# Finding the biaxial strain in the (110) plane that gives CoSi2 (fluorite) a target density

Which biaxial strain in the (110) plane brings the density of CoSi2 (fluorite) to 4.87 g/cm³, give or take 0.01 g/cm³? The answer comes from CHGNet 0.3.0 calculations in the chgnet package. The data set covers 0, +1, +2 and +3 % and no intermediate settings.

First, at 0 %: 4.96 g/cm³. So far the result is too high, and stretching a crystal usually lowers its density. This points to +2 % as the next setting. It gives 4.91 g/cm³. Following a straight line through the last two points, the target should be reached near +3.6 %. At +3 %, the closest available setting, the result is 4.87 g/cm³. This is within the tolerance, so the search ends here.